We want the pressure at which Mg2TiO4 (spinel) has a volume per atom of 10.346 Å³, give or take 0.030 Å³. To find it we run PBEsol calculations with VASP 6.6.1. Keep in mind, though, that runs are possible at 0, 2.5, 5, 7.5 and 10 GPa and nowhere in between.

Our opening run at 0 GPa yields 10.497 Å³.

The value so far is too high, and since pressure lowers the volume per atom, the next setting to try is 5 GPa, which gives 10.197 Å³.

Drawing a straight line through the last two points puts the target near 2.5 GPa, so we go to 2.5 GPa, the closest available setting, and get 10.341 Å³.

That result is within the tolerance, and the search ends.